## Adjusting the pressure to obtain a chosen lattice parameter a for H3C4S2NO (P-1)

To find the pressure at which H3C4S2NO (P-1) has a lattice parameter a of 4.49 Å, within 0.02 Å, a series of HSE06+D3 calculations was run in VASP 6.6.1. Only the settings 0, 2, 4 and 6 GPa were available for the runs.

We start at 0 GPa, where the calculation yields 4.82 Å. At this point the result is too high. It is known that pressure usually shortens the lattice parameters. This points the search toward 2 GPa, where the value is 4.61 Å. According to a straight line through the previous two runs, the target lies at about 3.1 GPa. At 4 GPa, the setting closest to this, the calculation gives 4.48 Å. At 4 GPa, the calculation gives 4.48 Å, which meets the target of 4.49 Å. In total, three runs were needed.